### Searching crystals of space group I422 for a given elastic constant C44

Consider 10 crystals of space group I422. Using MACE-MPA-0 in MACE 0.3.16, we calculate the elastic constant C44 candidate by candidate until one reaches 10.23 GPa within 1.00 GPa.

The formation energy of every candidate is already known from earlier calculations, and the values are collected in the following table.

| candidate | formation energy (eV/atom) |
|---|---|
| LiIn4Cu | −0.07 |
| Zr4CoCu | −0.18 |
| In4NiAg | −0.04 |
| Ta4NiRu | −0.20 |
| Zr4CoAu | −0.28 |
| NiAuPb4 | 0.04 |
| AuRhBi4 | −0.03 |
| Al4CoPt | −0.57 |
| Al4CuAg | −0.02 |
| Zr4CoAg | −0.06 |

For crystals of space group I422, earlier results indicate that formation energy and elastic constant C44 mostly run against each other. A higher formation energy tends to mean a smaller value of elastic constant C44, and we let this steer the search. The search opens with AuRhBi4, whose elastic constant C44 is 5.87 GPa. That falls short, so we pick a candidate with a lower formation energy, namely Zr4CoAg (−0.06 eV/atom), which yields 21.29 GPa. We are above the target and therefore move to a higher formation energy. For In4NiAg, at −0.04 eV/atom, we find 10.37 GPa. The result meets the condition, so this is the crystal sought, found after three runs.